Sought: one of 13 crystals that contain germanium with a formation energy of -1.506 eV/atom, within 0.100 eV/atom. Candidates are calculated one at a time with PBEsol in CP2K. Earlier calculations give the mean nearest-neighbour distance for each candidate, as follows.

```
candidate	mean nearest-neighbour distance (Å)
Ir4Si3Ge (Pm)	2.428
PtIrSiGe (Pmn2_1)	2.443
SiGe2 (Cmcm)	2.405
ZnGeN2 (Pna2_1)	1.917
ZnGeO3 (R3c)	1.915
Hf2GeSnO8 (P2)	1.963
TiSiGeO6 (P2)	1.691
LaGePb (P-6m2)	3.042
ScCo6Ge6 (P6/mmm)	2.440
Si5Ge3C4 (Pm)	1.935
SiGeO4 (Pmma)	1.653
GeO2 (Pbcn)	1.897
GeSnO3 (Amm2)	1.991
```

For crystals that contain germanium, earlier results link a larger mean nearest-neighbour distance to a higher formation energy in most cases. The choice follows this rule.

First candidate: LaGePb. Its formation energy comes out as -0.409 eV/atom. This is too high, so the next candidate has a smaller mean nearest-neighbour distance: PtIrSiGe, with 2.443 Å. It gives -0.554 eV/atom. Too high. Next is a crystal with a smaller mean nearest-neighbour distance: GeSnO3, at 1.991 Å. It gives -1.190 eV/atom. Drawing a straight line through the two most recent results points to a mean nearest-neighbour distance of roughly 1.766 Å. Among the candidates left, TiSiGeO6 lies closest, at 1.691 Å, and its calculation returned -2.401 eV/atom. Following a linear estimate, the target should lie at a mean nearest-neighbour distance of about 1.913 Å. No remaining crystal is closer to this than ZnGeO3, at 1.915 Å. Its result is -1.520 eV/atom. This meets the target within the tolerance, so the search ends here with this crystal.